The task is to find the biaxial strain in the (0001) plane that gives LiNbO2 (P6_3/mmc) a band gap of 1.603 eV within 0.010 eV. Each run is an r2SCAN calculation in VASP 6.6.1. Only 0, +1, +2 and +3 % are available as settings for the runs.

The first run is at 0 % and gives 1.835 eV. The opening run was at the limit of the settings and gave too high a value. All other settings are therefore on the same side, and +1 % came next. It returned 1.772 eV. From the last two runs, a linear estimate lands at about +3.7 %. At +3 %, the closest setting available, the result is 1.607 eV. That meets the target within the tolerance, and the search ends there.